## Screening of crystals of space group R3m for bulk modulus

Which of 10 crystals of space group R3m has a bulk modulus of 291.5 GPa, within 10.0 GPa? The bulk modulus is calculated for one candidate at a time with PET-OMAD-S in UPET.

The volume per atom of each candidate, known from earlier calculations, is listed below.

| candidate | volume per atom (Å³) |
|---|---|
| Al5SbAs4 | 24.1 |
| CdHg4Te4Se | 33.4 |
| SnPb6Te6Se | 32.4 |
| In5As3N2 | 22.7 |
| Zn3Hg2SeS4 | 22.1 |
| ZnCd4Te5 | 33.0 |
| VWCN | 9.5 |
| Zr3HfC3N | 12.4 |
| TaMoCN | 10.5 |
| In5Sb4As | 33.3 |

The choice is guided by earlier results for crystals of space group R3m, in which the bulk modulus is mostly lower where the volume per atom is larger. The first candidate, SnPb6Te6Se, gives a bulk modulus of 41.4 GPa. To raise the result, TaMoCN, with a smaller volume per atom of 10.5 Å³, is calculated next: 288.3 GPa. TaMoCN gives 288.3 GPa, meeting the target after two runs.